The aim was to identify, among 12 crystals of two elements, a crystal whose mean nearest-neighbour distance is 2.33 Å to within 0.02 Å, with each candidate calculated in turn by TPSS in VASP. The mean atomic mass of each candidate, which was already known, is listed in the following table.

```
candidate,structure,mean atomic mass (u)
NiSb,rock salt,90.23
NiCu2,fluorite,61.93
CaO,rock salt,28.04
Ga3Ni5,Cmmm,62.83
Si3Ge,R3m,39.22
SiC,zinc blende,20.05
RuSb2,Pnnm,114.86
Si3Sn,R3m,50.74
NbN,rock salt,53.46
V2Al,I4/mmm,42.96
GaSb,zinc blende,95.74
Co2Pd,P4/mmm,74.76
```

In earlier results for crystals of two elements, crystals with a higher mean atomic mass mostly had a larger mean nearest-neighbour distance as well, which guides the selection here.

For the first candidate, Co2Pd, the calculation gives 2.51 Å. Being too high, this led us to a candidate with a lower mean atomic mass, namely NbN (53.46 u), for which the calculation gives 2.21 Å. A linear estimate from the last two results places the target near a mean atomic mass of 61.98 u. The closest remaining candidate is NiCu2, with 61.93 u. It gives 2.34 Å. The search therefore ends with this crystal, which is the one that was sought.